We calculate the work function of WSn2 (P6_222) with PBE in Quantum ESPRESSO at several values of the thickness of a film with (0001) faces, and stop when it reaches 4.28 eV within 0.01 eV. At present the workflow accepts just the settings 7.5, 10, 12.5 and 15 Å.

We start at 15 Å and get 4.16 eV. At the outermost setting the first run gives a value that is too low. The remaining candidates all lie on one side, and the next run, with 12.5 Å, gives 4.19 eV. The last step goes the right way but not far enough, so we continue to 10 Å. It gives 4.20 eV. The change goes the right way but does not reach the target yet. A run further on, at 7.5 Å, gives 4.28 eV. That meets the tolerance, and the search for 4.28 eV ends here.